The task is to pick, from 13 crystals that contain boron, a crystal with a mean nearest-neighbour distance of 2.487 Å within 0.030 Å. We calculate the mean nearest-neighbour distance with MACE-MPA-0 in MACE, one candidate at a time.

The mean atomic mass of each candidate is already known and is listed below.

| candidate | structure | mean atomic mass (u) |
|---|---|---|
| GaBAs2 | R3m | 57.6 |
| ZnFe2B2 | Cmmm | 39.7 |
| Sc3PbB | Pm-3m | 70.6 |
| CrB | Cmcm | 31.4 |
| SrCaLi8B4O12 | P2/m | 16.1 |
| Al5B2As5P2 | R3m | 42.4 |
| NbB | Cmcm | 51.9 |
| B3P2N | Imm2 | 18.1 |
| Al2GaB3P3N3 | P31m | 24.3 |
| Al2BSb3 | P3m1 | 71.7 |
| CrWMo2B16 | P-1 | 30.0 |
| Zr2FeB2 | P4/mbm | 52.0 |
| Hf4Mo2BN | P-3m1 | 116.3 |

For crystals that contain boron, a higher mean atomic mass mostly goes with a larger mean nearest-neighbour distance, as earlier results show. We use this to choose among the candidates. Starting with GaBAs2, we obtain 2.209 Å. Being below the target, this points to a higher mean atomic mass, so we try Al2BSb3 at 71.7 u. It yields 2.488 Å. The result agrees with 2.487 Å within the tolerance, so this is the crystal that was sought.